A maximum zone-centre phonon frequency without LO shift of 952.9 cm⁻¹, within 30.0 cm⁻¹, was sought among 12 crystals of space group C222 by calculating one candidate at a time with SevenNet-0 in SevenNet 0.13.0.

For all candidates, the mean atomic mass is known in advance, as listed below.

| candidate | mean atomic mass (u) |
|---|---|
| Hf2CoNi3Si4 | 70.4 |
| Al6P5N | 27.6 |
| Zr2HfSiO8 | 43.1 |
| Hf2GeO6 | 58.4 |
| TaNbV2O8 | 42.0 |
| CuAuSn8 | 121.0 |
| K4AuPd3Pb4 | 125.1 |
| Al4Ga2As4PN | 49.3 |
| NiAuSn8 | 120.5 |
| TiGe2O6 | 32.1 |
| Ti3WO8 | 38.0 |
| ZrHfGe2O8 | 45.2 |

The selection was guided by earlier results for crystals of space group C222, in which a higher mean atomic mass is mostly accompanied by a lower maximum zone-centre phonon frequency without LO shift. First, K4AuPd3Pb4 was calculated, yielding a maximum zone-centre phonon frequency without LO shift of 139.5 cm⁻¹. Too low a result led to the choice of a crystal with a lower mean atomic mass, namely TiGe2O6 (32.1 u), which yielded 974.4 cm⁻¹. The result matches the target of 952.9 cm⁻¹, and the search among the crystals was ended.